Among 8 crystals that contain gallium, we look for one with a band gap of 5.509 eV, within 0.080 eV. Each candidate is calculated in turn with ωB97X in VASP 6.6.1. The geometries come from an earlier relaxation with r2SCAN.

For every candidate, the mean atomic mass is known in advance:

```
candidate      structure  mean atomic mass (u)
GaN             wurtzite                    42
NbGaO4              P2/c                    38
GaAs         zinc blende                    72
Al2GaAsP2           P3m1                    43
GaAgO2              R-3m                    52
Al2GaAg3O6          C2/m                    45
Al3Ga2As3P2          R3m                    51
GaInN2            Pmc2_1                    53
```

Previous work on crystals that contain gallium shows that their mean atomic masses and band gaps mostly move in opposite directions, which guides the selection. The first candidate is Al3Ga2As3P2, with a band gap of 7.775 eV. The last value is too high. A higher mean atomic mass points to GaInN2, at 53 u, which gives 6.148 eV. The result is above the target. We turn to GaAs, whose mean atomic mass is higher at 72 u, and obtain 5.474 eV. The search stops here, since this crystal meets the requirement. It took three runs.